For NaI (rock salt), the share of Na replaced by Li giving a volume per atom of 31.434 Å³ (within 0.400 Å³) is determined by a series of PET-OMAD-S runs in UPET. Calculations are available for 0, 25, 75 and 100 % only.

The first calculation, at 75 %, results in 27.685 Å³. With the value too low and only one run available, the direction is unknown. A second run is therefore made at 100 %, giving 25.652 Å³. A linear estimate from the last two runs places the target at about 29 %, so the nearest available setting, 25 %, is used. It gives 31.268 Å³. With this, the tolerance is satisfied. In total, three runs were made.